A wanted minimum direct gap for GaS (single layer), reached by changing the biaxial strain in its plane

This search looks for the biaxial strain in its plane that gives GaS (single layer) a minimum direct gap of 2.6 eV, within 0.1 eV. All runs use HSEsol in VASP. Relaxation of the structures preceded these runs and used PBE. The choice is limited to 0, +1.2, +2.4 and +4.8 %. Runs at other settings are not possible.

First setting 0 %. The value comes out as 3.4 eV. An extreme setting was used for the first run. The value it gave was too high. The search can only move one way from there. +1.2 % came next. It gave 3.1 eV. By a straight line through the last two results, the target lies near +3.2 %. +2.4 % is the closest setting available. It yields 2.8 eV. The last step went the right way but not far enough. The next run is at +4.8 %. It gives 2.3 eV. +2.4 % and +4.8 % are adjacent settings. Their results bracket the target of 2.6 eV. Neither lies within the tolerance. The nearer one is +2.4 %, giving 2.8 eV. The target would be reached at about +3.4 % on a straight line between them.